Solution: a crystal among point defects in crystals that contain silicon with a set maximum gap near the Fermi level

The task is to find, among 11 point defects in crystals that contain silicon, one whose maximum gap near the Fermi level is 0.31 eV to within 0.07 eV. Each candidate is calculated separately with PBEsol in VASP 6.6.1.

From earlier calculations we know the distance to the site's neighbours of each candidate. These values are collected below.

\begin{tabular}{lrrr}
\hline
candidate & crystal structure & defect & mean distance to neighbours (Å) \\
\hline
TiSiC2 & P3m1 & Al-doped, cell of 36 atoms & 1.994 \\
BaSi2 & Pnma & Pd-doped, cell of 24 atoms & 2.529 \\
Si4Ge5Sn & Cm & Sb-doped, cell of 30 atoms & 2.652 \\
SnSiO4 & P-42\_1m & Bi-doped, cell of 24 atoms & 2.165 \\
Si4GeC5 & P3m1 & Sb-doped, cell of 40 atoms & 2.064 \\
SiGe2SnO8 & C2/m & Ga-doped, cell of 48 atoms & 1.969 \\
HfSi2SnO8 & I-4m2 & In-doped, cell of 36 atoms & 1.963 \\
TiSi5C6 & P3m1 & 16.7\% N & 1.924 \\
Ti2Si3C5 & R3m & 16.7\% In & 2.201 \\
Si2GeN4 & Imma & O-doped, cell of 28 atoms & 2.016 \\
Si3N4 & Fd-3m & 4.17\% Fe & 1.930 \\
\hline
\end{tabular}

For point defects in crystals that contain silicon, earlier results show that distance to the site's neighbours and maximum gap near the Fermi level mostly move in opposite directions: a larger distance to the site's neighbours usually means a smaller maximum gap near the Fermi level. The choice follows from this. The first candidate is Si3N4 with 4.17% Fe, with a maximum gap near the Fermi level of 1.41 eV. To bring the value down, we pick a crystal whose distance to the site's neighbours is larger: Ti2Si3C5 with 16.7% In, at 2.201 Å. The result is 1.09 eV. The value exceeds the target, which points to a crystal with a larger distance to the site's neighbours. Pd-doped BaSi2 has 2.529 Å, and its calculation gives 0.34 eV. This crystal meets the target of 0.31 eV within the tolerance, so it is the one we wanted.